**Adjusting the strain along [11-20] under uniaxial stress to set the volume per atom of Si3N4 (P6_3/m)**

For Si3N4 (P6_3/m), the aim was to find the strain along [11-20] under uniaxial stress at which the volume per atom came to 10.685 Å³, to within 0.007 Å³. This was done by calculations with PBE, using Quantum ESPRESSO. Only the settings 0, +1, +2 and +3 % were open to calculation.

At 0 %, the first calculation yielded 10.639 Å³. Because stretching a crystal usually gives it more volume, and the value up to this point was too low, +2 % was taken as the next setting. It yielded 10.736 Å³. By a linear estimate through the last two points, the target lay at about +0.9 %. At +1 %, the nearest setting that could be used, the result was 10.687 Å³. With this value inside the tolerance, the search was complete after three runs.